## The density of TaNbRh6 (P4/mmm) as a function of the biaxial strain in the (001) plane

Calculations with PBEsol in GPAW 26.7.0 are used to find a biaxial strain in the (001) plane for TaNbRh6 (P4/mmm). At that setting, the density should equal 13.16 g/cm³ within 0.03 g/cm³. Calculations are available only at the following settings: -4.5, -3, -1.5 and 0 %.

The first setting is 0 %. It gives 12.94 g/cm³.

So far the result is too low. It is known that stretching a crystal usually lowers its density. The search therefore moves to -1.5 %. The value there is 13.15 g/cm³. This is within the tolerance. No further run is needed.